Here we search for the thickness of a film with (001) faces that gives AgCl (rock salt) a band gap of 1.12 eV, within 0.02 eV. Each run is a calculation with LDA in GPAW. Before these calculations, the crystal structures had been relaxed with a different method, PBEsol. We can only run the calculations at the following settings: 5.4, 10.9, 16.3 and 21.8 Å. Values in between are not available.

For a start, we try 10.9 Å, which gives 0.82 eV. Since the value is too low and we do not yet know which way to go, we add a run at 5.4 Å, which gives 1.13 eV. This is close enough to 1.12 eV: 5.4 Å gives 1.13 eV. In total, we made two runs.